Notes on biaxial strain in the (0001) plane and the target volume per atom of ZnS (wurtzite)

Question: at which biaxial strain in the (0001) plane does the volume per atom of ZnS (wurtzite) reach 19.022 Å³, within 0.030 Å³? Calculations with PBEsol in VASP are used to find out. We can set up runs at -2.4, -1.6, -0.8 and 0 % and at no other setting.

Run 1, at 0 %, yields 19.250 Å³. So far the value is too high. Known from physics: stretching a crystal usually gives it more volume. Next run uses -1.6 % and gives 18.826 Å³. Straight-line estimate: -0.86 %. The run at -0.8 %, nearest to it, yields 19.042 Å³. That is within the tolerance of the target, so the search stops here.